Which pressure gives AlCoAg2 (P3m1) a lattice parameter c of 8.4624 Å, to a tolerance of 0.0100 Å? Runs with PBEsol in VASP 6.6.1 settle the question. Results can be obtained at 0, 5, 10 and 15 GPa and at no other setting.

Starting at 0 GPa, one obtains 8.5716 Å. The search has so far produced a value that is too high. Because pressure usually shortens the lattice parameters, it proceeds to 5 GPa, where the result is 8.4678 Å. That result lies within the tolerance, and the search is complete.